At which pressure does the lattice parameter c of Sr3ZrHfTiO9 (Amm2) reach 16.618 Å, within 0.020 Å? We answer this with LDA calculations in VASP 6.6.1. Runs are restricted to 0, 5, 10 and 20 GPa, and no other settings can be requested.

We start at 0 GPa and obtain 17.097 Å. So far the result is too high. It is known that pressure usually shortens the lattice parameters, so 5 GPa is the next setting to try. It gives 16.951 Å. The last two runs, joined by a straight line, point to about 16.4 GPa. The closest setting we can use is 20 GPa, giving 16.611 Å. This matches the target of 16.618 Å within tolerance. The search stops after three runs.